### Adjustment of biaxial strain in the (0001) plane to set the mean nearest-neighbour distance of MnGeO3 (R-3)

The biaxial strain in the (0001) plane at which MnGeO3 (R-3) has a mean nearest-neighbour distance of 1.9238 Å (tolerance 0.0010 Å) is determined from a series of PBEsol calculations with VASP. Calculations are available only at 0, +0.8, +1.6 and +2.4 %.

The first run, at +2.4 %, gives 1.9419 Å. The result is too high. The next setting, +1.6 %, was taken on the side indicated by the fact that stretching a crystal usually moves its atoms apart. It gave 1.9341 Å.

A straight line through the last two results puts the target near +0.54 %. At +0.8 %, the nearest setting available, the value is 1.9266 Å. The last step went in the right direction but not far enough. The next run, at 0 %, gives 1.9194 Å. No available setting reaches 1.9238 Å within the tolerance. The two results that enclose it come from the neighbouring settings 0 % and +0.8 %. +0.8 % is the closer one, with 1.9266 Å. Linear interpolation places the target at about +0.49 %.